**Crystals that contain germanium: crystal with a given electron–phonon coupling constant**

Target: an electron–phonon coupling constant of 0.206 within 0.030. Candidates: 11 crystals that contain germanium. Calculations: r2SCAN, the unnamed code, one at a time.

Values of Drude plasma energy from earlier calculations are as follows.

```
candidate	Drude plasma energy (eV)
Pt2Ge (I4/mmm)	7.1
Ni2Pt2SiGe (P4mm)	3.6
WMoSi2Ge2 (Cmmm)	2.4
TaNbGe (P3m1)	4.5
TiTaV2Ge2 (P4mm)	3.5
V2GeC (R3m)	4.0
ZrTaV2Ge2 (P4mm)	3.4
NiIrGe (P4/nmm)	3.7
PtGe2 (Pnnm)	4.3
IrWGe2 (Heusler)	5.7
CaCo2Ge2 (I4/mmm)	3.8
```

For crystals that contain germanium, earlier results indicate that Drude plasma energy and electron–phonon coupling constant mostly rise together: a higher Drude plasma energy usually means a larger electron–phonon coupling constant. The next candidate is picked on this basis. For IrWGe2, the first candidate, the electron–phonon coupling constant is 0.862. Since the last result is too high, the next candidate has a lower Drude plasma energy: WMoSi2Ge2, at 2.4 eV, giving 0.089. Estimate (straight line, last two results): Drude plasma energy of 2.9 eV. Remaining candidate closest to it: ZrTaV2Ge2, 3.4 eV. Result: 0.272. Result: no crystal found. From the results so far and the rule that guided the search, the wanted crystal should have a Drude plasma energy between 2.4 eV and 3.4 eV. No untried candidate lies in this interval. Closest result: ZrTaV2Ge2, with 0.272.